We want the strain normal to the plane of TaNbAsP (Imm2) to be −0.8 %, give or take 0.2 %. The setting we change is the biaxial strain in the (001) plane. Each run is a PBE calculation in GPAW. The calculations can be done at -2, -1, +1 and +2 %. No other settings are available.

First run: at −1 %, we get 1.0 %. The last value was too high. Since a crystal that is stretched in a plane usually gets thinner across it, the right move is toward +1 %. The result there is −0.9 %. The search ends here, after two runs, since this result meets the target within the tolerance.